This section determines which biaxial strain in the (0001) plane brings the mean nearest-neighbour distance of W6Mo (R-3) to 2.75 Å within 0.01 Å, using PBE in VASP 6.6.1. Calculations are available only at 0, +1.5, +3 and +4.5 %.

Beginning at +4.5 %, the calculation returns 2.67 Å.

A value that is too low at the extreme setting of the range leaves only one direction open. The search continued with +3 % and obtained 2.69 Å.

The direction was right, but the step fell short, so the search proceeds to 0 %. The result is 2.75 Å.

This lies within the tolerance, and the search ends after three runs.